Aim of this experiment: find, among 12 films that contain antimony, one with an electron affinity of 3.890 eV (tolerance 0.070 eV). Method: r2SCAN in VASP 6.6.1, one candidate after the other.

The following table gives, for each candidate, the band gap as found in earlier calculations.

```
candidate,crystal structure,film,band gap (eV)
AlIn2SbAs2(100),Imm2,6.4 Å,0.53
Ga2In2SbAs3(010),Cm,4.2 Å,1.76
Al3SbPN(010),Cm,7.3 Å,1.43
Al2InSbAs2(100),Imm2,6.3 Å,0.38
AlGa2InSb4(11-20),R3m,8.8 Å,0.96
AlBSbN(11-20),P3m1,3.4 Å,2.03
VGe2Sb(11-20),R3m,3.6 Å,0.40
Ga3Sb2As(010),Imm2,6.3 Å,0.33
Na3Sb(0001),P6_3/mmc,9.5 Å,1.05
In6SbAs2P3(10-10),P31m,6.5 Å,1.18
GaIn2Sb2As(11-20),P3m1,4.4 Å,1.44
AlGa2In2Sb5(11-20),R3m,6.8 Å,0.35
```

To guide the choice, we rely on a trend seen in earlier results for films that contain antimony: where the band gap is larger, the electron affinity is mostly smaller.

Run 1: AlGa2In2Sb5(11-20), which gives 4.542 eV. Too high. The next candidate should have a larger band gap, so we take AlGa2InSb4(11-20), whose band gap is 0.96 eV. Result: 3.895 eV. That meets the target of 3.890 eV, so the search stops with this crystal.